Using GLLB-SC in GPAW 26.7.0, we calculate the band gap of 11 crystals that contain selenium one at a time until one reaches 2.029 eV, within 0.100 eV. The calculations use crystal structures that had already been relaxed with another method, PBE. The mean atomic mass is already known for every candidate and is listed below:

| candidate | mean atomic mass (u) |
|---|---|
| Zn4TeSe2S (Aem2) | 72 |
| Ge3SnTe2Se2 (Pm) | 94 |
| RbAu3Se2 (P-3m1) | 139 |
| Cd2SeSO8 (Amm2) | 39 |
| Zn3Te2Se (Cmc2_1) | 88 |
| Cd8SeS7 (P3m1) | 75 |
| TeSe (C2) | 103 |
| CdSeO4 (Cmcm) | 43 |
| ZnCdSe2 (P-4m2) | 84 |
| Zn2SeS (P-4m2) | 60 |
| SrSnSe2 (R-3m) | 91 |

Among crystals that contain selenium, a higher mean atomic mass has mostly gone together with a smaller band gap in earlier results. This trend, which we apply only within crystals that contain selenium, guides our choice.

For the first candidate, ZnCdSe2, the calculation gives 1.523 eV. As this falls short, the next choice is Zn4TeSe2S, whose mean atomic mass of 72 u is lower, and its result is 2.024 eV. The search is thus finished after two runs, since this crystal is the one we set out to find.